## Searching crystals of the NiAs type for a given band gap

Among 9 crystals of the NiAs type, the search looks for one with a band gap of 6.07 eV (within 0.20 eV). Each candidate is calculated separately with HSE06@PBE in GPAW. The geometries were not relaxed with the method used for the values here, but with PBE. The table below lists the mean atomic mass of each candidate, which was known before the search began.

```
candidate  mean atomic mass (u)
CdS                          72
KI                           83
ZnS                          49
GaN                          42
LiBr                         43
LiI                          67
MgTe                         76
NaCl                         29
AlN                          20
```

Among crystals of the NiAs type, earlier results suggest that the band gap mostly falls as the mean atomic mass rises. The search uses this to choose the next candidate.

MgTe is calculated first, with a result of 1.49 eV. To bring the result up, the search picks a crystal with a lower mean atomic mass: NaCl (29 u). It gives 5.64 eV. A linear estimate from the last two results places the target near a mean atomic mass of 24 u. The closest remaining candidate is AlN, at 20 u. It gives 6.08 eV. It matches the target of 6.07 eV, so the search ends here.